## Biaxial strain in the (110) plane required for a given volume per atom of MgAuPd6 (P4/mmm)

The question is which biaxial strain in the (110) plane gives MgAuPd6 (P4/mmm) a volume per atom of 15.865 Å³, allowing 0.040 Å³. It is settled by PBEsol calculations in VASP. Of all possible settings, only 0, +1.5, +3 and +4.5 % are covered by calculations.

Starting at 0 % yields 14.988 Å³. It is known that stretching a crystal usually gives it more volume. With the current value too low, the next run uses +1.5 % and yields 15.235 Å³. A straight line through the last two runs reaches the target at about +5.3 %. The nearest available setting is +4.5 %, which gives 15.842 Å³. The search is complete after three runs, since the result lies within the tolerance.